### Finding the biaxial strain in the (001) plane that gives NbC (rock salt) the wanted Fermi velocity

The aim of this search is the biaxial strain in the (001) plane that brings the Fermi velocity of NbC (rock salt) to 7.929 ×10⁵ m/s within 0.020 ×10⁵ m/s. All runs use revPBE in Quantum ESPRESSO. For this question I am limited to the settings -1.6, -0.8, 0, +0.8 and +1.6 %, and I cannot place runs between them.

I started at 0 %, which gives 7.974 ×10⁵ m/s. This is too high. One run does not tell me which direction to go, so I made a second run at +0.8 %, which gives 7.868 ×10⁵ m/s. No setting meets the tolerance. The target of 7.929 ×10⁵ m/s lies between the results for 0 % and +0.8 %, which are neighbours among the available settings, but neither result is close enough. The closer of the two is 0 %, at 7.974 ×10⁵ m/s. A straight line between the two results reaches the target at about +0.34 %.